We want the biaxial strain in the plane normal to [111] at which BeTe (zinc blende) has a minimum direct gap of 3.89 eV, to within 0.01 eV. The runs below use r2SCAN in the unnamed code. Only the settings 0, +0.42, +0.83, +1.25, +1.67, +2.08 and +2.5 % can be used here, so any value in between has to be judged from these runs.

At +2.5 %, the result is 3.72 eV.

Starting from an extreme setting, the first result was too low. Settings on that side are exhausted by definition, so we move inward to +1.67 %. The result there is 3.89 eV.

This is acceptably close to the target of 3.89 eV, so the search is complete.